We look for the share of P replaced by N at which Ga2AsP (P3m1) has a volume per atom of 18.61 Å³, within 0.20 Å³, using PBE calculations in the unnamed plane-wave code. Calculations are available only at the following settings: 0, 33.3, 66.7 and 100 %.

Starting at 100 %, the run gives 17.35 Å³. Starting at an extreme setting gave a value below the target. The remaining candidates therefore all lie on one side, and 33.3 % is tried next. The result is 20.36 Å³.

Drawing a straight line through the last two results puts the target near 72 %. At the nearest setting, 66.7 %, the result is 18.74 Å³. This lies within the tolerance of the target, so the search ends after three runs.